We run UPET with PET-MAD-S 1.6 on Si2Ge7Sn (R3m) and change the biaxial strain in the (0001) plane until the strain normal to the plane lands on -0.54 %, within 0.10 %. The settings we can actually compute are -2, -1, +1 and +2 %, and that is the full list.

The first run, at -2 %, gives 1.01 %. Right now we are too high. Here the physics helps: a crystal that is stretched in a plane usually gets thinner across it. That points us to -1 %, which gives 0.49 %.

Fitting a straight line to the last two results, we land at roughly +1.0 %. The closest setting is +1 %, and there we get -0.49 %. We now hit -0.54 % within the tolerance, which finishes the search after three runs.